# Ge (P4_32_12): minimum direct gap against thickness of a hydrogen-capped film with (100) faces

Runs in GPAW 26.7.0 with r2SCAN are used to find the thickness of a hydrogen-capped film with (100) faces at which the minimum direct gap of Ge (P4_32_12) comes to 1.682 eV, to within 0.020 eV. No setting other than 5.9, 8.9, 11.9 and 14.8 Å can be run.

The search begins at 14.8 Å, which gives 1.245 eV. Since the first run sat at the edge of the available settings and its value was too low, the remaining settings all lie on one side. Of these, 8.9 Å is tried next and gives 1.399 eV. That moved towards the target without reaching it, so the next run goes further, to 5.9 Å. It gives 1.673 eV. That is within the tolerance, so the search ends here.